At which pressure does InCu3O2 (R-3m) reach a lattice parameter a of 5.419 Å, within 0.020 Å? We settle this with PET-OMAD-S calculations done in UPET. The calculations can be done at 0, 2.5, 5, 7.5 and 10 GPa and at no other settings.

The search begins at 0 GPa, with a result of 5.685 Å.

Our current value was too high. Physics helps here: pressure usually shortens the lattice parameters. That fixes the side of the next setting, 2.5 GPa, and the run there gave 5.578 Å.

The last step went the right way but not far enough, so the next run is at 5 GPa, further on. It gives 5.493 Å.

The last two runs define a straight line that crosses the target at about 7.2 GPa. At 7.5 GPa, the closest setting we can use, the result is 5.425 Å.

The value is within the tolerance, and we stopped the search at this point, after four runs in total.